The search covers 13 crystals of space group P3m1 that contain oxygen, looking for a band gap of 3.0 eV give or take 0.1 eV. Each candidate is calculated in turn, with PBEsol in VASP.

The table lists the formation energy for each candidate, taken from earlier calculations.

| candidate | formation energy (eV/atom) |
|---|---|
| La5AlO9 | -3.2394 |
| ScGaO3 | -2.6177 |
| Mg4SiSnO8 | -2.5149 |
| AuBO2 | -0.9299 |
| MgZn5O6 | -1.6930 |
| La2YSc3O9 | -3.4491 |
| CaZn2CdO4 | -1.6634 |
| CaMgZnO3 | -2.2752 |
| SrTiO3 | -2.8746 |
| W2SiGeO8 | -1.7390 |
| SiGe3O8 | -1.8907 |
| SiGe2PbO8 | -1.5521 |
| InCuO2 | -0.9115 |

In earlier results for crystals of space group P3m1 that contain oxygen, the band gap was mostly smaller where the formation energy was higher. This rule, limited to crystals of space group P3m1 that contain oxygen, informs the selection. Starting with AuBO2, the result is 0.0 eV. Too low. The next candidate should have a lower formation energy, so SrTiO3 (-2.8746 eV/atom) is tried. It gives 2.1 eV. Below the target, so the search moves to a lower formation energy. La2YSc3O9, with -3.4491 eV/atom, gives 3.0 eV. This crystal is the one sought. The search is complete after three runs.